The maximum zone-centre phonon frequency without LO shift of crystals of space group Cmmm: a screening for a target value

We seek a crystal with a maximum zone-centre phonon frequency without LO shift of 394.2 cm⁻¹, within 30.0 cm⁻¹, among 13 crystals of space group Cmmm. Each candidate is calculated in turn with PBEsol, using VASP.

For each candidate the mean atomic mass is known in advance, as listed below.

```
candidate  mean atomic mass (u)
IrWO4                        73
W3MoSi8                      73
CsAsBr4                      88
AlMo                         61
VWSi4                        58
Hf3SiO8                      58
TiPt2                       146
TlBiBr4                     122
TiSiO4                       23
Ti3GeO8                      29
Al3Ni5                       47
ZnCdF4                       42
AgMo3                        99
```

Earlier results for crystals of space group Cmmm show that the mean atomic mass and the maximum zone-centre phonon frequency without LO shift mostly move in opposite directions. This trend guides the choice of candidates. The first candidate is VWSi4. Its maximum zone-centre phonon frequency without LO shift comes out as 429.8 cm⁻¹. The value exceeds the target, so the search moves to a higher mean atomic mass. The next candidate, AlMo, has 61 u. It yields 364.4 cm⁻¹. This is the crystal that was looked for. No further candidate needs to be examined.